Finding the pressure at which YSc2Al2N5 (R3m) reaches a target mean nearest-neighbour distance

Which pressure gives YSc2Al2N5 (R3m) a mean nearest-neighbour distance of 2.180 Å, within 0.001 Å? Runs with PBE in VASP are carried out until this is settled. The setup permits calculations at 0, 1.5, 3 and 6 GPa, and no other values can be chosen.

A first calculation is made at 0 GPa. The result is 2.190 Å.

Because the current value is too high and pressure usually brings the atoms closer together, the setting is moved accordingly. The run at 1.5 GPa gives 2.184 Å.

According to a straight line through the last two points, the target lies at roughly 2.5 GPa. At 3 GPa, the nearest available setting, the value is 2.179 Å.

This agrees with the target of 2.180 Å within the tolerance, which concludes the search after three runs.